How the mean nearest-neighbour distance of PbTiO3 (P4mm) responds to biaxial strain in the (001) plane

This search looks for the biaxial strain in the (001) plane that brings the mean nearest-neighbour distance of PbTiO3 (P4mm) to 1.994 Å. A deviation of up to 0.002 Å is accepted. All runs use TPSS in VASP. Calculations could be carried out at -3.6, -2.4, -1.2 and 0 % and at no other settings.

Run one is at 0 %, with a result of 2.037 Å. The value obtained so far is too high. Since stretching a crystal usually moves its atoms apart, the search moves to -1.2 %. This run gives 2.022 Å.

The last two runs suggest, on a straight line, a setting of about -3.4 %. The closest available choice is -3.6 %, which gives 1.995 Å. This is close enough to the target value of 1.994 Å. The search therefore ends.